## Search over pressure for a target volume per atom of Mg2AsBr (R3m)

Using VASP with PBE, I looked for the pressure at which the volume per atom of Mg2AsBr (R3m) came to 26.0 Å³, allowing a deviation of 0.3 Å³. Only the settings 0, 2, 4, 6 and 8 GPa were available for runs, so I could not check anything in between.

My first run was at 0 GPa. It gave 29.9 Å³.
The result so far was too high, and pressure lowers the volume per atom. That pointed to 4 GPa as the next setting, which gave 26.1 Å³.
With that run inside the tolerance, the search was complete after two runs.